Finding a crystal with a chosen minimum direct gap among films that contain fluorine

The task is to pick from 13 films that contain fluorine the one whose minimum direct gap comes within 0.200 eV of 5.212 eV. Calculations with r2SCAN in VASP are run for one candidate at a time.

The table below lists, for each candidate, the mean nearest-neighbour distance obtained in earlier calculations.

```
candidate      crystal structure    film  mean nearest-neighbour distance (Å)
BaCdSbF(100)              P4/nmm   4.6 Å                               2.6688
SrZnAsF(100)              P4/nmm   4.1 Å                               2.4152
CsAsF6(11-20)                R-3   3.7 Å                               1.9106
PbF2(010)                   Pnma   3.9 Å                               2.2934
LaOF(0001)                  R-3m  20.1 Å                               2.4577
CaF2(010)                 Pmc2_1   8.3 Å                               2.2322
RbAsF6(11-20)                R-3  11.4 Å                               1.8921
PbClF(11-20)            P6_3/mmc   8.5 Å                               2.5003
SrAgSF(100)               P4/nmm   4.0 Å                               2.4583
ScOF(010)                 P2_1/c   5.1 Å                               1.9611
SrF2(110)               fluorite   4.1 Å                               2.3830
RbNaF2(110)               P4/mmm   7.9 Å                               2.4367
SrBrF(100)                P4/nmm  10.4 Å                               2.6785
```

Earlier results for films that contain fluorine show that mean nearest-neighbour distance and minimum direct gap mostly move in opposite directions, so that a larger mean nearest-neighbour distance tends to go with a smaller value of minimum direct gap. We use this to guide the choice among the candidates.

The first candidate is LaOF(0001), and its minimum direct gap comes out as 4.536 eV. This is too low, so we turn to a crystal with a smaller mean nearest-neighbour distance: SrF2(110), whose mean nearest-neighbour distance is 2.3830 Å. It gives 6.631 eV. From a linear estimate through the last two results, the target should lie at a mean nearest-neighbour distance near 2.4336 Å. Of the candidates still open, RbNaF2(110) at 2.4367 Å is nearest. It gives 5.217 eV. This is the crystal we were looking for, and it took three runs to find it.